We search for the biaxial strain in the (11-20) plane that sets the Fermi velocity of WMoN2 (P-3m1) to 7.12 ×10⁵ m/s within 0.04 ×10⁵ m/s. Each run uses revPBE in SIESTA. The geometries come from an earlier relaxation with PBEsol. Calculations are available only at -2, -1, 0, +1 and +2 %.

The first run, at 0 %, gives 7.41 ×10⁵ m/s.

The first value is too high. To learn which way to move, we run at −2 %. This gives 7.51 ×10⁵ m/s.

The step moved the value away from the target. A run at +1 %, on the opposite side, returns 7.24 ×10⁵ m/s.

We draw a straight line through the last two results. It reaches the target at about +2.3 %. At +2 %, the nearest option, we obtain 7.02 ×10⁵ m/s.

The closest result, 7.02 ×10⁵ m/s, comes from +2 %. It still lies outside the tolerance. The target of 7.12 ×10⁵ m/s lies between the results of the neighbouring settings +1 % and +2 %. A linear interpolation between them gives about +1.5 %. No setting therefore satisfies the target.